At which pressure does the mean nearest-neighbour distance of W3MoO12 (I4mm) reach 1.822 Å, within 0.001 Å? Calculations with PBEsol in VASP are used to find out. For this, the options are 0, 3, 6 and 12 GPa, with nothing outside that list.

First up is 0 GPa, giving 1.826 Å. So far the result is too high, and pressure usually brings the atoms closer together. That points to 6 GPa, and the run there gives 1.819 Å. The last two runs, joined by a straight line, suggest about 3.4 GPa. At 3 GPa, the nearest setting on offer, the result is 1.822 Å. Close enough to 1.822 Å, so no further runs are needed.